The search covers 11 films that contain nitrogen, with an ionisation energy of 6.05 eV, within 0.07 eV, as the aim. One candidate at a time is calculated with r2SCAN in GPAW 26.7.0. Before these calculations, the structures were relaxed with PBE.

Earlier calculations supply the band gap of the candidates, which the table below collects.

\begin{tabular}{lrrr}
\hline
candidate & crystal structure & film & band gap (eV) \\
\hline
ScAl2GaN4(110) & P4mm & 4.3 Å & 1.41 \\
GaInAsN(11-20) & P3m1 & 7.6 Å & 0.77 \\
ScN(001) & rock salt & 6.8 Å & 0.57 \\
AlGaAsN(11-20) & P3m1 & 5.4 Å & 0.76 \\
AlGa2N3(010) & Imm2 & 4.8 Å & 1.63 \\
BN(11-20) & wurtzite & 7.7 Å & 4.54 \\
Ga3AlN4(010) & Cm & 8.0 Å & 2.29 \\
GaN(10-10) & wurtzite & 13.9 Å & 1.93 \\
LiAgSi4N6(110) & – & 9 Å, Ag at the surface & 2.27 \\
B2PN(11-20) & R3m & 8.7 Å & 0.56 \\
AlN(11-20) & wurtzite & 9.4 Å & 3.53 \\
\hline
\end{tabular}

Since earlier results for films that contain nitrogen mostly pair a larger band gap with a higher ionisation energy, the search is steered accordingly. For AlGa2N3(010), the first candidate, the ionisation energy comes out as 5.60 eV. This result is too low, so a crystal with a larger band gap is taken next: LiAgSi4N6(110), with a band gap of 2.27 eV. It gives 4.75 eV. Contrary to the rule of thumb, LiAgSi4N6(110) lies further from the target, which shows that the band gap does not decide alone. The search continues. Since the result is too low, BN(11-20) is taken next, with its larger band gap of 4.54 eV. It gives 6.89 eV. A linear estimate from the last two results places the target near a band gap of 3.65 eV. The closest remaining candidate is AlN(11-20) (3.53 eV), which gives 6.07 eV. With this value inside the tolerance, the search is complete after four runs.